# Search for a target maximum zone-centre phonon frequency without LO shift among crystals of three elements

Among 9 crystals of three elements, we searched for one with a maximum zone-centre phonon frequency without LO shift of 254 cm⁻¹ to within 7 cm⁻¹. Each candidate was calculated in turn with PET-OMAD-S as implemented in UPET.

Each candidate is listed below with its known mean atomic mass.

| candidate | mean atomic mass (u) |
|---|---|
| CaSc2Si2 (P4mm) | 37 |
| ZrTiIr4 (F-43m) | 151 |
| LiMgSn (half-Heusler) | 50 |
| Al7As3P4 (Cm) | 38 |
| CaGa2Se4 (I-4) | 71 |
| ZrHfGa (Ima2) | 113 |
| KLaO2 (R-3m) | 53 |
| Si3GeSn2 (P3m1) | 66 |
| BaMoO4 (I4_1/a) | 50 |

In earlier results for crystals of three elements, crystals whose mean atomic mass is higher mostly have a lower maximum zone-centre phonon frequency without LO shift. We rely on this trend when selecting candidates.

For the first candidate, ZrHfGa, the maximum zone-centre phonon frequency without LO shift came out as 234 cm⁻¹. The last result fell short of the target. We therefore moved to a lower mean atomic mass and calculated CaGa2Se4 (71 u), obtaining 259 cm⁻¹. It is therefore the crystal that was looked for. The search required two runs.